Sought: a crystal among 12 crystals of space group R3m with a minimum optical phonon frequency of 75.1 cm⁻¹, to within 2.0 cm⁻¹. Calculations use PBEsol in VASP 6.6.1, one candidate after another.

Each candidate's volume per atom is known from earlier calculations and appears in the following table.

| candidate | volume per atom (Å³) |
|---|---|
| AlInP2 | 22.80 |
| AlCuO2 | 11.01 |
| Al2NiCu | 13.08 |
| Na2Li2TeSe | 24.71 |
| Zn4CdSe2S3 | 21.57 |
| Al4GaSb4P | 27.29 |
| ZnPb3Te2Se2 | 28.22 |
| Ge2TeS | 22.57 |
| RbClO3 | 17.27 |
| ZrGe2SnO6 | 13.97 |
| Ga2In3As3P2 | 24.87 |
| MgCdO2 | 13.98 |

The choice rests on earlier results for crystals of space group R3m, in which a larger volume per atom mostly comes with a lower minimum optical phonon frequency.

The first candidate is Na2Li2TeSe, and its minimum optical phonon frequency comes out as 56.4 cm⁻¹. Since the value is too low, Zn4CdSe2S3 follows, with its smaller volume per atom of 21.57 Å³. The result is 35.9 cm⁻¹. The result for Zn4CdSe2S3 moved away from the target, against the rule of thumb, so volume per atom is not all that counts. The search goes on. Since the value is too low, Al2NiCu follows, with its smaller volume per atom of 13.08 Å³. The result is 101.2 cm⁻¹. By a straight line through the last two results, the target lies at a volume per atom of roughly 16.47 Å³. Next is RbClO3 (17.27 Å³), with a result of 74.3 cm⁻¹. It is therefore the crystal that was sought, and no further candidates need checking.